This brief seeks the pressure that brings the mean nearest-neighbour distance of SrCd4S5 (R-3m) to 2.77 Å within 0.01 Å, using MACE-MPA-0 in MACE. No settings other than 0, 1.5, 3 and 6 GPa are available for calculation.

The search starts at 0 GPa, which gives 2.79 Å.

Current value: too high. As pressure usually brings the atoms closer together, the search turns to 1.5 GPa, which returns 2.77 Å.

That is close enough to 2.77 Å, and the search finishes here.